Sought: the share of Ge replaced by C that gives Si3Ge4Sn (Amm2) a lattice parameter b of 7.00 Å, within 0.08 Å. All runs were made with MACE-MPA-0 in MACE 0.3.16. No settings other than 0, 62.5, 87.5 and 100 % were considered in the calculations.

At 62.5 %, the first run yields 7.20 Å. The value is too high. Since one run does not show which way to go, a second run is made at 87.5 %. It gives 6.78 Å. The closest result, 7.20 Å, was obtained with 62.5 %, but it lies outside the tolerance, as does the result for the other neighbouring setting. Of the two settings, 62.5 % and 87.5 %, neither reaches 7.00 Å, which lies between their results. Linear interpolation gives about 74 %.